The aim was to find which of 15 crystals of space group Cm had a minimum direct gap of 3.62 eV, within 0.07 eV. The minimum direct gap was calculated for one candidate at a time with PBE in VASP. The structures used here had first been relaxed with PBEsol. The table below gives the known mean atomic mass of each candidate.

| candidate | mean atomic mass (u) |
|---|---|
| AlGaIn3N5 | 51 |
| Ge2Bi2Te5 | 133 |
| ScAl4GaN6 | 26 |
| HfSiC2 | 58 |
| AlGa3Sb4 | 90 |
| Sc2Pb2Te5 | 127 |
| AlGaIn2As4 | 78 |
| Si5SnC6 | 28 |
| Mg2Zn3CdO6 | 38 |
| Sc2GaIn2N5 | 46 |
| AlGaIn3As5 | 82 |
| Al2Ga2As3P | 56 |
| AlGaIn3P5 | 60 |
| Al5InAs6 | 58 |
| Ge3SnS4 | 58 |

In earlier results for crystals of space group Cm, those with a higher mean atomic mass mostly had a smaller minimum direct gap, and this trend guided the search. The first calculation, for AlGaIn3N5, gave a minimum direct gap of 0.45 eV. The value fell short of the target, so the search moved to a lower mean atomic mass, taking ScAl4GaN6 (26 u). It gave 3.61 eV. This crystal met the target of 3.62 eV and was therefore the one sought.